**A search among crystals that contain lead for a given electronic permittivity**

This page tracks a search through 11 crystals that contain lead for an electronic permittivity of 5.20 within 0.08, with each candidate calculated separately in VASP 6.6.1 at the LDA level. Earlier calculations already give the minimum direct gap of each candidate, as listed in the table below.

| candidate | minimum direct gap (eV) |
|---|---|
| SrHf2PbO6 (Fm-3m) | 3.237 |
| Ca2ZrPbO6 (P4/mmm) | 2.616 |
| SrHfTiPbO6 (I-4) | 2.621 |
| SnPbBi2O6 (R3) | 2.243 |
| CaZr2PbO6 (Pmm2) | 3.268 |
| BaZr2PbO6 (Pmm2) | 3.562 |
| ZrTiPb2S2O4 (I4mm) | 1.750 |
| Zr2SnPbO6 (Pmm2) | 1.664 |
| Ba2ZrPbO6 (P4/mmm) | 1.990 |
| SrZr2PbO6 (Fm-3m) | 3.115 |
| PbClF (half-Heusler) | 3.978 |

To pick candidates, we rely on what earlier results for crystals that contain lead show: those with a larger minimum direct gap mostly have a lower electronic permittivity.

For PbClF, the first candidate, the calculation yields 4.22. Below target. The next choice is CaZr2PbO6, with a smaller minimum direct gap of 3.268 eV. Its result is 5.19. This crystal meets the tolerance, and the search closes after two runs.